### Finding the share of Mo replaced by Nb that gives MoS2 (P6_3/mmc) a set lattice parameter a

Find, with rVV10 in the unnamed plane-wave code, the share of Mo replaced by Nb that gives MoS2 (P6_3/mmc) a lattice parameter a of 3.359 Å within 0.007 Å. The available settings are 0, 25, 50, 75 and 100 %, and no others.

The run at 25 % comes out at 3.260 Å. The value falls short of the target. A second run at 50 %, to find the direction, gives 3.305 Å. A straight line through the last two runs reaches the target near 80 %. The nearest available setting, 75 %, gives 3.339 Å. Drawing a straight line through the last two results gives roughly 90 %. The closest setting, 100 %, yields 3.374 Å. The search ends without a match. The results for 75 % and 100 % enclose 3.359 Å, yet both miss the tolerance, 100 % being closer with 3.374 Å. A straight line gives about 89 %.